**Dependence of the volume per atom of InP (zinc blende) on biaxial strain in the (111) plane**

Calculations with GFN1-xTB in tblite are used to find the biaxial strain in the (111) plane at which InP (zinc blende) has a volume per atom of 26.178 Å³, within 0.050 Å³. The available settings are limited to -1.5, -0.75, 0, +0.75 and +1.5 %.

The initial calculation is performed at 0 % and yields 26.662 Å³. Because stretching a crystal usually gives it more volume, and the value so far is too high, the search was moved to −0.75 %. A value of 26.423 Å³ was found. A straight line through the last two runs reaches the target at about −1.52 %. The nearest available setting, −1.5 %, gives 26.186 Å³. The target of 26.178 Å³ is thereby met within the tolerance. No further runs are needed.